Choice of biaxial strain in the (001) plane for a target maximum zone-centre phonon frequency without LO shift of BN (zinc blende)

For BN (zinc blende), the biaxial strain in the (001) plane giving a maximum zone-centre phonon frequency without LO shift of 1091.1 cm⁻¹ (within 4.0 cm⁻¹) is determined by GFN1-xTB calculations in tblite. The available settings are limited to -4.5, -3, -1.5 and 0 %.

We start at -3 % and obtain 1064.3 cm⁻¹. The result falls short of the target, but one run cannot show the direction. A second run, at 0 %, yields 1006.6 cm⁻¹.

A straight line through the two latest results meets the target near -4.4 %, so -4.5 % is run next. It gives 1091.2 cm⁻¹. This lies within the tolerance, and the search is complete.